Which of the crystals that contain lanthanum has the wanted longitudinal speed of sound

Among 12 crystals that contain lanthanum, we look for one with a longitudinal speed of sound of 4.12 km/s ± 0.10 km/s. Candidates are calculated one by one with SevenNet-l3i5 in SevenNet 0.13.0. Known volumes per atom of the candidates, from earlier calculations:

```
candidate           volume per atom (Å³)
LaRe2SiC (Cmcm)                   16.583
LaLuY2O6 (Pm)                     14.334
LaAl2BiO6 (P4/mmm)                11.014
LaS (rock salt)                   25.403
La2HSe2F (P-6m2)                  20.643
La2LuScO6 (R3)                    16.347
La4Se3N2 (Pnnm)                   26.333
LaB6 (Pm-3m)                      10.251
LaLuAl2O6 (Fm-3m)                 10.531
La5YO9 (P3m1)                     16.166
La2SiGeO7 (Cm)                    15.588
La2TeSO2 (Aem2)                   21.984
```

The choice uses a trend from earlier results for crystals that contain lanthanum: where the volume per atom is larger, the longitudinal speed of sound is mostly lower.

La5YO9 is calculated first and gives 4.89 km/s. To lower the result, the next crystal has a larger volume per atom: La2HSe2F, 20.643 Å³, giving 4.54 km/s. The last two results give a linear estimate of about 26.015 Å³ for the volume per atom. Among the rest, La4Se3N2 (26.333 Å³) is nearest. It gives 4.10 km/s. This is the crystal sought, and the search stops here after three runs.